Our task is to find the strain along [001] under uniaxial stress that brings the transverse strain of TiCo2 (cubic Laves) to -1.086 %, within 0.100 %. Each trial is a calculation with SevenNet-0, run in SevenNet 0.13.0. Not every setting can be computed. The runs are limited to -3, -1.5, +1.5 and +3 %.

We start at -3 %. The result is 1.218 %. Here the result is too high. Since a crystal that is stretched in one direction usually shrinks across it, we can tell where to look rather than guess. The next run uses -1.5 %, and it yields 0.595 %. Following the straight line through the last two runs leads to about +2.5 %. So the next run is at +3 %, which yields -1.106 %. The result lies within the tolerance, so no further runs are needed.